Adjusting the biaxial strain in the (001) plane to set the effective electron mass of Al5GaAs6 (Pmm2)

We seek the biaxial strain in the (001) plane at which Al5GaAs6 (Pmm2) has an effective electron mass of 0.24 mₑ, to within 0.05 mₑ, and determine it with PBE+D4 calculations in CP2K. The structures used here are not relaxed with the present method but had been relaxed earlier with PBE. Calculations are available only at the following settings: -3, -1.5, 0, +1.5 and +3 %.

We begin at +3 % and obtain 0.08 mₑ. The first run used a setting at one end of the available range, and its value came out too low. Only the settings on one side of it therefore remain, and the next is +1.5 %, which gives 0.09 mₑ. This is closer, but not yet close enough. Going further in the same direction, to −1.5 %, we obtain 0.33 mₑ. The last two runs, joined by a straight line, point to roughly −0.4 %. At 0 %, the nearest available setting, the result is 0.10 mₑ. Between the results for −1.5 % and 0 %, which are neighbours among the available settings, lies the target of 0.24 mₑ. Neither result falls within the tolerance, so no setting satisfies the search. The nearer is −1.5 %, giving 0.33 mₑ, and a straight line between the two results would reach the target at about −0.9 %.